In this example we want to find the pressure at which the volume per atom of Li2CuAgS2 (P-6m2) comes to 14.57 Å³, within 0.10 Å³. We answer this with calculations using PBEsol in GPAW. Only 0, 4, 8 and 12 GPa are available as settings for the runs, and any answer must be chosen from among them.

At 8 GPa, the starting point of the search, the result is 13.80 Å³. Since the result so far is too low and since pressure lowers the volume per atom, the sensible next step is 4 GPa. Running it gives 14.57 Å³. This is close enough to 14.57 Å³ to count as a match, so no further runs are needed. In total we made two runs.